### Selecting among crystals that contain hafnium by volume per atom

There are 11 crystals that contain hafnium to choose from. The aim is a volume per atom of 12.65 Å³, within 0.20 Å³. Candidates are calculated one after the other with BLYP in Quantum ESPRESSO. We know the mean atomic mass of each candidate in advance. The table shows these values.

| candidate | mean atomic mass (u) |
|---|---|
| SrHfO3 (cubic perovskite) | 62.8 |
| HfTi2CN2 (P-3m1) | 52.4 |
| ZrHf4N5 (R-3m) | 87.5 |
| HfRu (CsCl type) | 139.8 |
| BaSrZrHfO6 (I-4) | 59.1 |
| HfN (rock salt) | 96.2 |
| BaSrHf2O6 (I-42m) | 67.8 |
| HfNbO4 (P-4m2) | 55.9 |
| HfSiO4 (Cmmm) | 45.1 |
| Mg2HfTiO6 (Fm-3m) | 37.1 |
| HfTiO4 (P-4m2) | 48.4 |

Among crystals that contain hafnium, a higher mean atomic mass mostly goes with a larger volume per atom. Earlier results show this. We use it to choose the next candidate. First, BaSrHf2O6 is calculated. Its volume per atom is 14.89 Å³. The value lies above the target. So the next candidate should have a lower mean atomic mass. We take Mg2HfTiO6, whose mean atomic mass is 37.1 u. The result is 12.70 Å³. This is within the tolerance of the target. This crystal is the one we were looking for.